Our aim is a crystal with a basal-plane phonon-limited resistivity at 300 K of 10.02 μΩ cm, within 1.00 μΩ cm, among 12 crystals of space group P4/mmm. We calculate candidates one after the other with PBEsol in the unnamed plane-wave code. The candidates and their Drude plasma energies, known from earlier calculations, appear in the table.

```
candidate  Drude plasma energy (eV)
InNiAu2                        5.87
Hf2AlCu                        4.23
TiW3                           7.21
AlCu2Mo3                       5.08
TaV                            6.99
NiW                            6.49
Al3NiRu2                       5.39
CaCuO2                         4.35
InNiCu2                        6.59
Ta3GaRu2                       4.21
Pt3Rh                          7.72
Ta2CuW                         5.03
```

The search relies on earlier results for crystals of space group P4/mmm, in which a higher Drude plasma energy mostly comes with a lower basal-plane phonon-limited resistivity at 300 K.

The search begins with Ta3GaRu2. Its basal-plane phonon-limited resistivity at 300 K is 41.91 μΩ cm. We are above the target and move to a higher Drude plasma energy: Pt3Rh, at 7.72 eV, yields 9.38 μΩ cm. This is the crystal in question, and the search ends after two runs.